## Density of Zr3HfSe8 (P-43m) as a function of pressure

The target is a density of 6.22 g/cm³ for Zr3HfSe8 (P-43m), with a tolerance of 0.01 g/cm³. The setting varied is pressure, and each point is calculated with MACE-MPA-0 in MACE. Only 0, 0.5, 1 and 2 GPa can be used as settings for the runs.

A first calculation at 0 GPa returns 6.17 g/cm³. The search moves to 1 GPa, because the value is too low and pressure raises the density. The result there is 6.25 g/cm³. A linear estimate from the last two points gives about 0.62 GPa. The closest setting available, 0.5 GPa, gives 6.21 g/cm³. This is within the tolerance, so the search ends after three runs.